PBEsol calculations in VASP 6.6.1 locate the pressure that gives Al6AsP5 (P-4m2) a volume per atom of 20.622 Å³, within 0.040 Å³. The setup permits calculations at 0, 1, 2, 3 and 4 GPa and at no other settings.

A first calculation at 0 GPa returns 20.856 Å³. The current result is too high, and pressure lowers the volume per atom. The search therefore tries 1 GPa next and obtains 20.616 Å³.

That result meets the tolerance, and the search ends after two runs. Exactly 20.622 Å³ falls at approximately 0.97 GPa when we interpolate between runs.